Calculations with MACE-MPA-0, performed in MACE, are used to locate the biaxial strain in the (11-20) plane at which AlSb (wurtzite) has a density of 4.000 g/cm³, within 0.010 g/cm³. Calculations are available only at the following settings: -2.4, -1.2, 0, +1.2 and +2.4 %.

A first calculation at 0 % yields 4.125 g/cm³. It is well established that stretching a crystal usually lowers its density. As the current result was too high, the setting +2.4 % was the sensible next choice, and it returned 4.005 g/cm³. This meets the target within the tolerance, and two runs were needed in all.